## Biaxial strain in the (110) plane as a means of adjusting the maximum zone-centre phonon frequency without LO shift of ZnAl2Se4 (I-42m)

We searched for the biaxial strain in the (110) plane at which the maximum zone-centre phonon frequency without LO shift of ZnAl2Se4 (I-42m) equals 408.4 cm⁻¹ to within 0.8 cm⁻¹. All runs used PET-MAD-S 1.6+D3(BJ) as implemented in UPET. No setting other than -2, -1, 0, +1 and +2 % is accessible to the calculations.

At 0 %, the first calculation gave 416.4 cm⁻¹.

The value was too high, but one run cannot show the direction. We therefore ran a second calculation at +1 % and obtained 412.6 cm⁻¹.

A linear estimate from the last two runs places the target near +2.1 %. We used the nearest available setting, +2 %, and obtained 408.9 cm⁻¹.

This meets the tolerance. In total, the search required three runs.